**A target Debye temperature among crystals of four elements**

Out of 10 crystals of four elements, we want the one with a Debye temperature of 521.75 K, within 8.00 K. Candidates are calculated in turn with PET-OMat-S, using UPET 0.3.1.

We already have the mean atomic mass of each candidate, shown below.

```json
[
  {"candidate": "AlGaIn6N8", "structure": "P3m1", "mean atomic mass (u)": 56},
  {"candidate": "In4Sb2PN", "structure": "R3m", "mean atomic mass (u)": 93},
  {"candidate": "SrY2CoO5", "structure": "Immm", "mean atomic mass (u)": 45},
  {"candidate": "AlGa3InAs5", "structure": "R3m", "mean atomic mass (u)": 73},
  {"candidate": "AlGa3In4As8", "structure": "I-4m2", "mean atomic mass (u)": 81},
  {"candidate": "Pd2Pt3RuSi3", "structure": "Amm2", "mean atomic mass (u)": 109},
  {"candidate": "ZrTiPdSi3", "structure": "Amm2", "mean atomic mass (u)": 55},
  {"candidate": "IrRuW2O8", "structure": "Cmm2", "mean atomic mass (u)": 66},
  {"candidate": "SrMgZnN2", "structure": "P2/c", "mean atomic mass (u)": 41},
  {"candidate": "Ni2PdRu2Si10", "structure": "R3m", "mean atomic mass (u)": 47}
]
```

Among crystals of four elements, a higher mean atomic mass has mostly gone with a lower Debye temperature in earlier results. That guides which candidate we try.

For In4Sb2PN, the first candidate, the Debye temperature is 134.82 K. Too low, which points to a lower mean atomic mass. SrMgZnN2, at 41 u, gives 521.54 K. This is the crystal we were after, found after two runs.